Which of these 13 crystals that contain zinc has a minimum direct gap of 0.80 eV, within 0.10 eV? I calculated the minimum direct gap one candidate at a time with WC in SIESTA 5.4.2.

Here is the volume per atom for each candidate, taken from earlier calculations.

\begin{tabular}{lr}
\hline
candidate & volume per atom (Å³) \\
\hline
CdZnS2 (R3m) & 22.19 \\
Mg3ZnO4 (Cmmm) & 9.55 \\
ZnGeO2 (Pmc2\_1) & 14.67 \\
MgZnO2 (P-6m2) & 11.23 \\
ZnBe3Se4 (P3m1) & 18.25 \\
ZnCd3Te4 (P-43m) & 32.91 \\
Zn3Cd2Se2S3 (R3m) & 23.11 \\
MgZnO2 (R-3m) & 9.57 \\
HfZn2SiO6 (R3) & 10.00 \\
MgZn2S3 (I-4m2) & 20.74 \\
MgZn2SeS2 (I-4m2) & 21.83 \\
Zn5SeS4 (Cm) & 20.21 \\
HgZnTe2 (R3m) & 30.81 \\
\hline
\end{tabular}

The choice leans on earlier results for crystals that contain zinc, where a larger volume per atom has mostly meant a smaller minimum direct gap.

The first run is for Zn5SeS4: 1.95 eV.

Too high. Going to a larger volume per atom, I picked ZnCd3Te4 (32.91 Å³), which gives 0.80 eV.

This result fits, so this crystal is the answer and the search ends.